Among 14 crystals of two elements, a crystal with an effective hole mass of 0.88 mₑ, within 0.10 mₑ, is sought. Candidates are calculated one after the other with LDA (VWN) in FLEUR. Before the values were calculated, the structures were relaxed with PBEsol.

Values of minimum direct gap from earlier calculations are given below for each candidate.

```
candidate             minimum direct gap (eV)
MgS (rock salt)                           3.6
SrO (rock salt)                           3.2
SnC (zinc blende)                         0.8
SrS (rock salt)                           2.7
AlH3 (R-3c)                               2.3
BAs (zinc blende)                         3.3
CaF2 (fluorite)                           7.3
BeO (wurtzite)                            7.6
Cu2O (Pn-3m)                              0.6
BaF2 (fluorite)                           6.7
CdF2 (fluorite)                           3.3
Li2Te (antifluorite)                      3.1
TiC (zinc blende)                         0.3
Mg3P2 (P-3m1)                             1.7
```

For crystals of two elements, it is known from earlier results that a larger minimum direct gap mostly goes with a larger effective hole mass. Candidates are chosen with this in mind.

1. A first calculation was made for BaF2, giving 3.47 mₑ.
2. Since the result was too high, Cu2O was chosen next for its smaller minimum direct gap of 0.6 eV. A value of 0.35 mₑ was obtained.
3. A linear estimate from the last two results places the target near a minimum direct gap of 1.6 eV. The closest remaining candidate is Mg3P2, at 1.7 eV, for which 0.29 mₑ was obtained.
4. The result for Mg3P2 moved away from the target, against the rule of thumb, so the minimum direct gap is evidently not all that counts. The search was continued. To bring the result up, a candidate with a larger minimum direct gap is needed. The next calculation is for SrO, with a minimum direct gap of 3.2 eV, and gives 0.81 mₑ.

The result matches the target, 0.88 mₑ, and this crystal is accepted. The search is completed after four runs.